# The strain along [010] under uniaxial stress at which Nb4AsP3 (C2) attains a given mean nearest-neighbour distance

The strain along [010] under uniaxial stress is sought at which Nb4AsP3 (C2) has a mean nearest-neighbour distance of 2.5379 Å, within 0.0009 Å, using calculations with PBE in VASP. Calculations are available only at -2.4, -1.2, 0, +1.2 and +2.4 %.

A first calculation at -1.2 % gives 2.5425 Å. Since stretching a crystal usually moves its atoms apart and the present value is too high, -2.4 % is the natural next setting. It yields 2.5379 Å. This is close enough to the target, and two runs suffice.